So here's the problem: of 8 crystals that contain gallium, which one has a density of states near the Fermi level of 1.156 states/eV per atom, to within 0.020 states/eV per atom? We'll compute the density of states near the Fermi level one candidate at a time, with PBE+SOC in FLEUR MaX-R8.1. One thing to keep in mind: the structures were relaxed beforehand with a different method, PBEsol. The mean atomic mass of every candidate is known in advance, so here it is.

| candidate | structure | mean atomic mass (u) |
|---|---|---|
| TaGa3 | I4/mmm | 97.53 |
| GaInSb2 | P4/mmm | 107.02 |
| Ga2InBi3 | P-3m1 | 146.87 |
| Ga2Pt | antifluorite | 111.51 |
| GaRu | CsCl type | 85.40 |
| GaInP2 | P4/mmm | 61.62 |
| GaTlBi2 | P4/mmm | 173.02 |
| Ti2Ga | P6_3/mmc | 55.15 |

The choice is guided by earlier results for crystals that contain gallium, in which a higher mean atomic mass mostly came with a lower density of states near the Fermi level.

Let's begin with GaInSb2. Its density of states near the Fermi level is 0.524 states/eV per atom.

Too low. We go to a lower mean atomic mass and take Ti2Ga, whose mean atomic mass is 55.15 u. That gives 1.148 states/eV per atom.

So this crystal is the match, and the search ends after two runs.